I wanted to know at which pressure the volume per atom of CdHgTeS (R3m) reaches 30.113 Å³, within 0.050 Å³. I answered this with calculations using r2SCAN in the unnamed plane-wave code. I can only run the calculation at the following settings: 0, 0.5, 1 and 1.5 GPa.

At 1 GPa, the first run gives 29.828 Å³. So far the value is too low. Since pressure lowers the volume per atom, I moved to 0 GPa, which gives 30.452 Å³. Drawing a straight line through the last two points puts the target at about 0.54 GPa. At 0.5 GPa, the closest available setting, the result is 30.132 Å³. This is within the tolerance, so I ended the search here.

The following table repeats each run described above, in the sequence in which it was made.

| pressure (GPa) | volume per atom (Å³) |
|---|---|
| 1 | 29.828 |
| 0 | 30.452 |
| 0.5 | 30.132 |